### Finding the strain along [100] under uniaxial stress that gives Pt2Si (I4/mmm) a chosen density

Calculations with PBEsol in CP2K 2026.2 are used to find out at which strain along [100] under uniaxial stress the density of Pt2Si (I4/mmm) equals 14.99 g/cm³, within 0.01 g/cm³. Only the following settings are available for runs: 0, +1.2, +2.4 and +3.6 %.

At +2.4 %, the starting point, the result is 14.90 g/cm³. The value so far is too low. Since stretching a crystal usually lowers its density, the next setting should be +1.2 %. The run at +1.2 % gives 14.95 g/cm³. The linear estimate from the last two runs is about +0.2 %. The nearest setting we can use is 0 %, and it yields 14.98 g/cm³. This result is close enough to the target of 14.99 g/cm³, and we stop here after three runs.